# Determination of the biaxial strain in the (100) plane at which YB3O6 (Ibam) attains a target band gap

It was to be determined at which biaxial strain in the (100) plane the band gap of YB3O6 (Ibam) comes to 7.09 eV within 0.01 eV. Calculations were performed with GPAW at the HSE06@PBE level. All structures had been relaxed previously, using r2SCAN. Calculations can be performed only at the following settings: -2.4, -1.2, 0, +1.2 and +2.4 %.

Initially, 0 % was used, and 7.03 eV was obtained. The first value lies below the target. To establish which way to proceed, a second run was carried out at -1.2 %. The result was 7.08 eV. The target of 7.09 eV is thus met within the tolerance, and the search is ended after two runs.